### Screening crystals of space group Pc for a target band gap

The task is to find, among 13 crystals of space group Pc, one with a band gap of 3.0 eV, within 0.2 eV. Candidates are calculated one after another with PBEsol in ABINIT 10.8.3. The following table lists the candidates together with their known mean atomic mass.

| candidate | mean atomic mass (u) |
|---|---|
| ZrHfO4 | 55.62 |
| NaLiI2O6 | 37.97 |
| HfTiSe4 | 90.37 |
| NbVO4 | 34.64 |
| ScNbO4 | 33.64 |
| Li2Ga2SO3 | 29.17 |
| AlGaCu2O4 | 35.97 |
| NaAgI2O6 | 48.07 |
| TaNbP2 | 83.95 |
| NaCuI2O6 | 43.63 |
| ZrHfSe4 | 97.60 |
| Li2AlGaO4 | 21.82 |
| Li2Ga2S3O | 33.19 |

Earlier results for crystals of space group Pc show that those with a higher mean atomic mass mostly have a smaller band gap, and we use this to guide the choice.

The first candidate is ScNbO4, and its band gap comes out as 2.7 eV. The result is too low. Going to a lower mean atomic mass leads us to Li2Ga2SO3 (mean atomic mass 29.17 u), with a result of 3.0 eV. With this result inside the tolerance, the search stops here, after two runs.